Searching crystals of space group P-4m2 for a chosen maximum zone-centre phonon frequency without LO shift

The target is a maximum zone-centre phonon frequency without LO shift of 314.9 cm⁻¹, within 20.0 cm⁻¹. The candidates are 10 crystals of space group P-4m2. One candidate at a time is calculated with PBEsol in Quantum ESPRESSO 7.5.

Earlier calculations provide the bulk modulus for all candidates. The table gives them.

```
candidate    bulk modulus (GPa)
ScGa5N6                   179.6
GaBAs2                     96.7
Mg2TeS                     45.2
Al2TeC                     92.7
AlGa3Sb2As2                57.5
Al2SbAs                    61.6
ScIn5N6                   137.9
GeSiC2                    204.2
B2AsN                     206.1
ScAl5N6                   190.0
```

Earlier results for crystals of space group P-4m2 show a trend. Those with a higher bulk modulus mostly have a higher maximum zone-centre phonon frequency without LO shift. This guides the choice of candidate.

The first candidate is ScIn5N6. Its maximum zone-centre phonon frequency without LO shift comes out as 608.8 cm⁻¹. This is above the target. The next candidate should have a lower bulk modulus. The choice is Mg2TeS (45.2 GPa), which gives 303.2 cm⁻¹. This is the crystal sought. The search stops after two runs.